**Finding the biaxial strain in the (001) plane that gives ZrPtGe (half-Heusler) the wanted band gap**

For ZrPtGe (half-Heusler), the band gap should come to 1.17 eV, within 0.01 eV, and the task is to find the biaxial strain in the (001) plane that does this. Calculations are made with AM05 in SIESTA. Structural relaxation was done beforehand with r2SCAN. For reference, the settings that can be run are -4.5, -3, -1.5 and 0 %. Values in between cannot be computed directly.

The first run, at 0 %, gives 1.22 eV. The value from the first run, taken at an end of the range, was too high. The settings left to try all lie on the same side of it. Of these, -3 % is next, with a result of 1.12 eV. The straight line through the two latest points crosses the target at roughly -1.5 %. At -1.5 %, the nearest setting, the value is 1.17 eV. The result is within the tolerance, so no further runs are needed. The search took three runs in total.

For reference, here are all of these runs in the order they were carried out.

| strain (%) | band gap (eV) |
|---|---|
| 0 | 1.22 |
| -3 | 1.12 |
| -1.5 | 1.17 |